At which share of Al replaced by Pb does the distance to the site's neighbours of Al4Sb3As (I-42m) come to 2.631 Å, within 0.020 Å? We answer this with calculations using r2SCAN in VASP. Runs are possible only at 0, 6.25, 12.5 and 25 %, and the search therefore stays within this set.

At 6.25 %, the first calculation yields 2.904 Å. We are above the target and do not yet know the direction, so we probe 25 %. The result is 2.952 Å.

The direction is wrong. We switch to the other side with a run at 0 %, which yields 2.624 Å. This is close enough to the target of 2.631 Å, and the protocol ends after three runs.

The table that follows gives the complete list of runs, ordered as we perform them.

\begin{tabular}{lr}
\hline
share replaced (\%) & mean distance to neighbours (Å) \\
\hline
6.25 & 2.904 \\
25 & 2.952 \\
0 & 2.624 \\
\hline
\end{tabular}